We search 8 films with (11-20) faces for one whose electron affinity equals 4.136 eV within 0.100 eV. Each candidate requires a calculation with revPBE, carried out in SIESTA 5.4.2. All structures were first relaxed with PBEsol, and the calculations were then performed on them.

The table below lists the band gap of every candidate, taken from earlier calculations.

| candidate | crystal structure | film | band gap (eV) |
|---|---|---|---|
| MgSnAs2(11-20) | R3m | 4.3 Å | 1.363 |
| ScAlN2(11-20) | P3m1 | 6.7 Å | 2.452 |
| HgCdSe2(11-20) | P3m1 | 8.7 Å | 1.431 |
| AgInTe2(11-20) | R3m | 6.6 Å | 0.187 |
| CdHgTeS(11-20) | R3m | 6.6 Å | 1.554 |
| Rb4PdPtC4(11-20) | P-3m1 | 10.7 Å | 1.224 |
| B2PN(11-20) | P3m1 | 5.8 Å | 0.887 |
| MnCdTe2(11-20) | P-3m1 | 4.1 Å | 0.661 |

Earlier results for films with (11-20) faces show that those with a larger band gap mostly have a smaller electron affinity. This guides the choice of the next candidate. We begin with Rb4PdPtC4(11-20), which gives 0.412 eV. The result falls short of the target. The next candidate therefore has a smaller band gap: MnCdTe2(11-20) (0.661 eV), which gives 4.382 eV. According to a straight line through the last two points, the target lies at a band gap of about 0.696 eV. The remaining candidate closest to this is B2PN(11-20) (0.887 eV), giving 4.201 eV. Since this is within the tolerance, this crystal is the one that was looked for.